# The density of In8AsP7 (Cm) as a function of biaxial strain in the (010) plane: locating the target

We want the biaxial strain in the (010) plane at which the density of In8AsP7 (Cm) comes to 4.845 g/cm³, give or take 0.008 g/cm³, and we are finding it with GFN1-xTB in tblite. We can carry out the calculations at -3, -2, -1 and 0 %, and at no other settings.

The first run, at 0 %, gives 4.690 g/cm³. Our current value is too low, and stretching a crystal usually lowers its density. That tells us which side to search, so the next setting was -1 %, giving 4.741 g/cm³. Drawing a straight line through the last two results puts the target near -3.0 %. We ran the closest available setting, -3 %, and got 4.841 g/cm³. We are now within the tolerance of the target, so no further runs are needed. In total the search took three runs.